The question here is at which biaxial strain in the (0001) plane the band gap of SiO2 (P3_221) reaches 7.65 eV, to within 0.01 eV. We answer it with HSE06@PBE calculations in GPAW. Keep in mind that a different method, PBE, was used to relax the crystal structures before these calculations were done. The available settings are -2.4, -1.2, 0, +1.2 and +2.4 %. Any answer therefore has to be one of these values.

Our first calculation is at 0 %. The result is 7.53 eV. The value is too low so far. Since one result says nothing about the direction, we try a second setting, -2.4 %, and obtain 7.65 eV. That is close enough to the target of 7.65 eV, and no further runs were needed. In total the search took two runs.